**Finding a crystal with the wanted minimum optical phonon frequency among crystals of space group Pm**

Which of these 12 crystals of space group Pm reaches a minimum optical phonon frequency of 64.82 cm⁻¹, within 2.00 cm⁻¹? We find out by running PET-OMat-S in UPET on one candidate after another. We start from known values. Earlier calculations give the following bulk moduli:

```
candidate,bulk modulus (GPa)
Ni6PtIrSi8,171
CrWMo6N8,347
TiAlGa2P4,73
AlGa3In2N6,148
Si5Sn2Pb,57
CoPt2RuSi4,187
Co2PdIrGe4,144
MgScGaSnN4,129
In3Ni3Sn2,71
ScAlGa2N4,161
Cd3Pd3Sb2,74
Co3NiSb3As5,108
```

The choice is guided by earlier results for crystals of space group Pm, in which those with a higher bulk modulus mostly have a higher minimum optical phonon frequency. The first candidate, CoPt2RuSi4, comes out at 84.25 cm⁻¹. The value is too high. Going to a lower bulk modulus, the next candidate is MgScGaSnN4 at 129 GPa, giving 100.70 cm⁻¹. This goes against the rule of thumb: MgScGaSnN4 takes us further from the target. The bulk modulus is only part of the story, so we keep looking. Since the result is above the target, we pick In3Ni3Sn2, with a lower bulk modulus of 71 GPa. Result: 53.38 cm⁻¹. A linear estimate from the last two results points to a bulk modulus of roughly 85 GPa. The closest remaining candidate is Cd3Pd3Sb2, at 74 GPa, which gives 45.28 cm⁻¹. Contrary to the tendency, the result for Cd3Pd3Sb2 moves away from the target. Other factors besides the bulk modulus matter, and we go on. Since the result is below the target, we pick Co3NiSb3As5, with a higher bulk modulus of 108 GPa. Result: 64.92 cm⁻¹. This is the crystal we were looking for, found after five runs.